**Screening crystals of space group Fm-3m that contain tungsten for a target formation energy**

Which of 12 crystals of space group Fm-3m that contain tungsten has a formation energy of 0.4579 eV/atom, within 0.1000 eV/atom? We calculate the formation energy one candidate at a time with PBEsol in ABINIT 10.8.3.

Each candidate's mean atomic mass, already known, appears in the table below.

| candidate | mean atomic mass (u) |
|---|---|
| Ba2ZnWO6 | 62.0 |
| TaW3 | 183.1 |
| Au3W | 193.7 |
| Nb3W | 115.6 |
| Sr2CaWO6 | 49.5 |
| Li3WCl6 | 41.7 |
| Sr2ZnWO6 | 52.0 |
| AuW3 | 187.1 |
| AlW3 | 144.6 |
| NiW3 | 152.6 |
| W3Mo | 161.9 |
| Li3WBr6 | 68.4 |

Among crystals of space group Fm-3m that contain tungsten, a higher mean atomic mass has mostly gone with a higher formation energy in earlier results, which helped direct the search.

1. The first candidate is Li3WBr6, whose formation energy comes out as -0.8275 eV/atom.
2. The value falls short of the target, so the next candidate has a higher mean atomic mass. This is Nb3W, with 115.6 u, and it gives -0.0323 eV/atom.
3. A straight line through the last two results puts the target at a mean atomic mass of about 144.7 u. Of the remaining candidates, AlW3 comes closest (144.6 u), and it gives 0.1572 eV/atom.
4. The straight line through the last two points reaches the target at a mean atomic mass near 190.6 u, and Au3W, whose mean atomic mass of 193.7 u is closest among those left, yields 0.5072 eV/atom.

The search thus ends with this crystal as the one that was sought.